# Tuning the band gap of Ta2NbVO10 (Pm) through the strain along [100] under uniaxial stress

In this example we search for a value of the strain along [100] under uniaxial stress. At that value, the band gap of Ta2NbVO10 (Pm) should be 1.416 eV, give or take 0.005 eV. We use PBE in VASP for every run. Keep in mind that only a few settings are available. They are 0, +1, +2 and +3 %.

We begin at 0 %. The first run gives 1.389 eV. A result that is too low at the outermost setting leaves only one direction open. The subsequent run therefore used +2 %, for which the value was 1.448 eV. A straight line through the two latest points crosses the target at roughly +0.9 %. So we go to +1 %, the nearest setting. This gives 1.417 eV. This result is within the tolerance. No more runs are needed.